**Strain along [0001] under uniaxial stress and the Fermi velocity of Ti (P6/mmm): locating a target value**

Exercise: at which strain along [0001] under uniaxial stress does the Fermi velocity of Ti (P6/mmm) reach 2.500 ×10⁵ m/s, within 0.010 ×10⁵ m/s? We answer this with calculations using TASK in VASP. The atomic positions and cells had already been relaxed with r2SCAN. The runs can be done at -1.5, -0.75, 0, +0.75 and +1.5 %. No other settings are possible.

The first setting is 0 %. The value there is 2.381 ×10⁵ m/s. The value falls short of the target. A second point is needed to see the trend. At +0.75 % we get 2.444 ×10⁵ m/s. By a linear estimate, the target is reached at about +1.42 %. We take +1.5 %, the nearest setting. The run gives 2.498 ×10⁵ m/s. This meets the target of 2.500 ×10⁵ m/s within the tolerance. The search took three runs.